# Lattice parameter a of In2SbP (R3m) as a function of share of In replaced by Cd

For In2SbP (R3m), the share of In replaced by Cd is sought at which the lattice parameter a equals 4.3379 Å to within 0.0050 Å. Each run uses PET-OMAD-S in UPET. Calculations are available only at 0, 7.14, 12.5 and 25 %.

We start at 12.5 %, which gives 4.3127 Å.

This is too low, and one run does not show in which direction to go, so a second run is made at 7.14 %. It gives 4.3375 Å.

This run is within the tolerance, and the search concludes after two runs.